Screening crystals of four elements for a wanted Young's modulus

Here the search is over 10 crystals of four elements for a Young's modulus of 76.19 GPa, allowing 5.00 GPa. The calculations are done one at a time with SevenNet-0 in SevenNet. Here is the mean nearest-neighbour distance for each candidate, taken from earlier calculations:

```
candidate   structure  mean nearest-neighbour distance (Å)
HfVCo2Si2      Pmc2_1                                2.375
Ti2AlBiO6          R3                                1.989
TiRu2MoSi2     Pmc2_1                                2.467
Fe2CoRhN       P4/mmm                                2.051
TaVRu2O8         Cmm2                                1.972
MgZnCd3O5          Cm                                2.067
ZrTi2NbO8        Imm2                                1.986
Sr2TiTaO6       Fm-3m                                2.172
Y2TaAs3O         Immm                                2.477
TiCr3Cu2S8       R-3m                                2.307
```

Earlier results show that, for crystals of four elements, those with a larger mean nearest-neighbour distance mostly have a lower Young's modulus. The choice of candidates follows this.

First up is TaVRu2O8, and its Young's modulus is 167.49 GPa.

The value is above the target. A crystal with a larger mean nearest-neighbour distance is needed, so I took HfVCo2Si2 (mean nearest-neighbour distance of 2.375 Å), and it gives 159.17 GPa.

Too high, so the next choice is Y2TaAs3O, whose mean nearest-neighbour distance is larger at 2.477 Å. The result is 79.07 GPa.

So this is the one, and the search ends after three runs.